Selection from crystals that contain gallium by minimum direct gap

It was to be found which of 10 crystals that contain gallium reaches a minimum direct gap of 0.80 eV, within 0.06 eV. For this, the candidates were calculated one at a time with HSE06, using VASP. The crystal structures had been relaxed with PBE+D3(BJ) before these calculations were made.

Known values of the mean atomic mass for all candidates are listed below.

| candidate | mean atomic mass (u) |
|---|---|
| GaAuCl4 (C2/m) | 68.1 |
| GaTe (P-6m2) | 98.7 |
| Ga3InS4 (P3m1) | 56.5 |
| GaInSeS (R3m) | 73.9 |
| GaIn3TeSe3 (P3m1) | 97.3 |
| GaSe (P6_3mc) | 74.3 |
| GaInSe2 (P-3m1) | 85.6 |
| Ga5InTe6 (Cm) | 102.4 |
| GaInTe2 (P-3m1) | 109.9 |
| GaInS2 (P-3m1) | 62.2 |

For crystals that contain gallium, a higher mean atomic mass has been found in earlier results to go mostly with a smaller minimum direct gap. The choice was guided by this.

First, GaInSeS was calculated, with a result of 1.25 eV.

To bring the result down, GaInSe2 was taken next, as its mean atomic mass of 85.6 u is higher. It gave 1.22 eV.

Too high a result was obtained, and the next candidate, GaIn3TeSe3, was picked for its higher mean atomic mass of 97.3 u. Its result is 0.80 eV.

With this value the target of 0.80 eV is reached within the tolerance, and this crystal was taken as the answer after three runs.